Using PET-OMat-S in UPET 0.3.1, we searched for the pressure at which Si5GeC4 (R3m) has a volume per atom of 11.88 Å³, within 0.04 Å³. Only 0, 2.5, 5 and 7.5 GPa are available as settings for the runs.

A first calculation at 0 GPa yields 12.69 Å³. It is known that pressure lowers the volume per atom. The result so far was too high, so the next setting was 5 GPa. This gave 12.13 Å³. A straight line through the last two runs points to about 7.2 GPa. The run at 7.5 GPa, the nearest setting, gives 11.87 Å³. This meets the target within the tolerance. The search required three runs.